# Searching crystals that contain germanium for a target band gap

We have 10 crystals that contain germanium and want one whose band gap is 0.49 eV, give or take 0.06 eV. The band gap is calculated with PBEsol in GPAW with local orbitals, one candidate at a time. All geometries come from an earlier relaxation with r2SCAN.

The mean atomic mass is already known for every candidate and is listed below.

| candidate | mean atomic mass (u) |
|---|---|
| ZnCu2GeSe4 (Ama2) | 72.62 |
| SiGe (wurtzite) | 50.36 |
| SiGe (Ama2) | 50.36 |
| Sc2GeTe4 (I-4m2) | 96.13 |
| Si5Ge3 (Pmm2) | 44.79 |
| SiGeSn2 (P3m1) | 84.53 |
| HfTiGe2O8 (C2/m) | 41.63 |
| SiGe3O8 (C2/m) | 31.16 |
| HfSi2GeO8 (Pmmm) | 36.27 |
| SiGe2Sn (Cm) | 73.01 |

We lean on earlier results for crystals that contain germanium, in which a higher mean atomic mass mostly goes together with a smaller band gap.

We began with Sc2GeTe4, whose band gap comes out at 0.27 eV.

To bring the value up to the target, we chose a crystal with a lower mean atomic mass, namely SiGeSn2 at 84.53 u. The result is 0.00 eV.

The rule of thumb did not hold for SiGeSn2, whose result is further from the target. Other factors besides the mean atomic mass play a part, so we keep going. To bring the value up to the target, we chose a crystal with a lower mean atomic mass, namely ZnCu2GeSe4 at 72.62 u. The result is 0.00 eV.

Since we fell short, the next candidate is SiGe (wurtzite), whose mean atomic mass is lower at 50.36 u. It comes out at 0.47 eV.

With that, we have found the crystal we wanted, and no further candidates need checking.